Search over strain along [001] under uniaxial stress for the uniaxial stress of SiGeO4 (Cmmm)

This section finds, by PBEsol calculations in GPAW 26.7.0, the strain along [001] under uniaxial stress at which the uniaxial stress of SiGeO4 (Cmmm) comes within 1.0 GPa of 4.4 GPa. Calculations are available only at -2, -1, +1 and +2 %.

The search begins at +2 % with a result of 9.4 GPa. It is known that more stretching needs more tensile stress. As the value so far is too high, the search continued with -1 %. The result was -5.2 GPa.

By a linear estimate from the two latest runs, the target lies at about +1.0 %. The run is made at +1 %, the nearest possible setting, and gives 4.9 GPa. The value of 4.9 GPa at +1 % lies within the tolerance, and the search ends after three runs.